Volume per atom of WAs2 (Cmc2_1) and the strain along [001] under uniaxial stress required for a given value

The task is to find the strain along [001] under uniaxial stress at which WAs2 (Cmc2_1) has a volume per atom of 17.00 Å³, to within 0.01 Å³. The answer is sought through r2SCAN calculations in VASP. Calculations are available at the following settings only: -1.5, -1, -0.5 and 0 %.

A first run at 0 % gives 17.13 Å³. It is known that stretching a crystal usually gives it more volume. With the current value too high, the appropriate next setting is therefore -1 %, giving 17.04 Å³. Linear estimation from the last two runs suggests -1.44 %. Taking the nearest available setting, -1.5 %, one obtains 17.00 Å³. This falls within the tolerance of the target, so the search ends.

The runs described above are listed below in the order in which they were carried out.

| strain (%) | volume per atom (Å³) |
|---|---|
| 0 | 17.13 |
| -1 | 17.04 |
| -1.5 | 17.00 |